This section determines the pressure at which the shear modulus of BN (zinc blende) reaches 339 GPa, within 1 GPa, using PET-OMAD-S calculations in UPET. Runs can be carried out at 0, 5, 10 and 20 GPa, and at no other setting.

A first calculation at 0 GPa yields 337 GPa. The value from the first run, made at the end of the available range, is too low. The search accordingly moves to the settings that remain on one side, beginning with 10 GPa, which gives 349 GPa.

Since the results at 0 GPa and 10 GPa bracket the target, 5 GPa is chosen next. The run gives 343 GPa. The search concludes without success. The target of 339 GPa lies between the values for the adjacent settings 0 GPa and 5 GPa, and both miss it by more than the tolerance. The closer value, 337 GPa, belongs to 0 GPa. A linear estimate puts the required setting at about 1.7 GPa.